## Searching crystals that contain beryllium for a target longitudinal speed of sound

We look for a longitudinal speed of sound of 4.10 km/s, within 0.20 km/s, among 9 crystals that contain beryllium. One crystal is calculated at a time. The method is MACE-MPA-0+D3(BJ), and the program is MACE.

The following values of the mean nearest-neighbour distance were calculated earlier. There is one per candidate.

| candidate | structure | mean nearest-neighbour distance (Å) |
|---|---|---|
| Be2SiGeAsP3 | P1 | 2.184 |
| Mg3Be2O5 | Imm2 | 1.766 |
| Zn2Be3Cd2S7 | R3m | 2.203 |
| Be2SiGeAs3P | P1 | 2.215 |
| Zn2Be3Cd2Se7 | R3m | 2.332 |
| Zn3Be2O5 | Imm2 | 1.767 |
| BeHg4Te5 | Imm2 | 2.667 |
| Be2SiGeP4 | I-4 | 2.171 |
| ZnBeHgTe3 | Cm | 2.539 |

The choice of candidate relies on earlier results for crystals that contain beryllium. In those results, the longitudinal speed of sound is mostly lower where the mean nearest-neighbour distance is larger.

The search starts with Be2SiGeAs3P. The result is 6.05 km/s. The value exceeds the target. The search moves to a larger mean nearest-neighbour distance. ZnBeHgTe3 has 2.539 Å and gives 3.52 km/s. This lies below the target. Next is Zn2Be3Cd2Se7, whose mean nearest-neighbour distance is smaller, at 2.332 Å. Its result is 4.38 km/s. The search stops with no crystal found. To fit, a crystal would need a mean nearest-neighbour distance of at least 2.332 Å and at most 2.539 Å. This follows from the results of three runs and from the rule used to pick candidates. No remaining candidate has such a mean nearest-neighbour distance. The nearest value came from Zn2Be3Cd2Se7, which has 4.38 km/s.